**Target density for CdPbS2 (P3m1): search over pressure**

For CdPbS2 (P3m1), the pressure is varied until the density comes to 5.53 g/cm³ within 0.02 g/cm³. Runs use UPET 0.3.1 with PET-OMat-S. Calculations can be run at 0, 1, 2, 3 and 4 GPa and at no other settings.

A first run at 0 GPa yields 5.17 g/cm³.
With the value too low, the search moves toward 1 GPa because pressure raises the density. That run gives 5.30 g/cm³.
A straight line through the last two runs reaches the target at about 2.8 GPa. The nearest available setting, 3 GPa, gives 5.54 g/cm³.
That is close enough to 5.53 g/cm³, and no further runs are made.